Which of 10 crystals of space group C222 has a band gap of 6.138 eV, within 0.100 eV? The band gap is calculated with G0W0@PBE in VASP 6.6.1, one candidate at a time. The crystal structures were relaxed beforehand with PBE, a different method from the one used for these values. For every candidate, the mean atomic mass is already available:

```
candidate  mean atomic mass (u)
ZrSi3O8                   25.29
Ti2GeO6                   29.37
ZrTi3O8                   30.23
Ti2SnO6                   34.49
TiSi2O6                   22.23
TiC2O6                    18.65
ZrGe3O8                   36.43
Si2CO6                    18.24
Ti2CO6                    22.64
ZrHfTi2O8                 41.12
```

For crystals of space group C222, the mean atomic mass and the band gap mostly move in opposite directions in earlier results, with a higher mean atomic mass going with a smaller band gap. The choice below follows this. The first candidate is ZrHfTi2O8, with a band gap of 3.776 eV. The result is too low, so the search moves to a lower mean atomic mass. For Ti2GeO6, with 29.37 u, the value is 6.124 eV. Here the search ends, since this is the crystal we wanted.